One candidate at a time, vdW-DF-C09 calculations in SIESTA give the density of 11 crystals of space group P-6m2, with the aim of reaching 6.91 g/cm³ within 0.30 g/cm³. The mean atomic mass of each candidate is already known and is listed below.

```
candidate  mean atomic mass (u)
In3Pd8Bi                 117.07
B2AsN                     27.64
ScInAsI                   90.40
LiMg7                     22.13
AlBAs2                    46.91
WMoO4                     57.30
TaNbW2S8                  74.83
GeSiC2                    31.18
Ta5MoN6                   90.40
CdSnTeSe                 109.42
GaInTe2                  109.94
```

Among crystals of space group P-6m2, a higher mean atomic mass has mostly gone with a higher density in earlier results, and the search uses this as a guide.

The first candidate is AlBAs2, and its density comes out as 3.46 g/cm³. The result lies below the target. The next candidate therefore has a higher mean atomic mass: TaNbW2S8, at 74.83 u, which gives 6.91 g/cm³. The search ends here, as this crystal is the one that was looked for.